# Strain along [110] under uniaxial stress needed to reach a target product of resistivity and mean free path for ScS (rock salt)

Goal: find the strain along [110] under uniaxial stress at which ScS (rock salt) has a product of resistivity and mean free path of 8.94 ×10⁻¹⁶ Ω m² within 0.02 ×10⁻¹⁶ Ω m², using PBE calculations in VASP 6.6.1. Sampling is restricted to 0, +0.75, +1.5 and +2.25 %, with nothing in between.

First run: 0 %, giving 8.60 ×10⁻¹⁶ Ω m². With the first run at a limit of the range and its value too low, the remaining choices all lie on one side. The run at +0.75 % yields 8.74 ×10⁻¹⁶ Ω m².

Drawing a straight line through the last two points puts the target near +1.82 %, so +1.5 % comes next and gives 8.84 ×10⁻¹⁶ Ω m². By a linear estimate, the target lies at about +2.25 %. Running at the nearest setting, +2.25 %, yields 8.95 ×10⁻¹⁶ Ω m². After four runs, +2.25 % gives 8.95 ×10⁻¹⁶ Ω m², which meets the target of 8.94 ×10⁻¹⁶ Ω m².

Run log, in chronological order:

| strain (%) | resistivity × mean free path (×10⁻¹⁶ Ω m²) |
|---|---|
| 0 | 8.60 |
| 0.75 | 8.74 |
| 1.5 | 8.84 |
| 2.25 | 8.95 |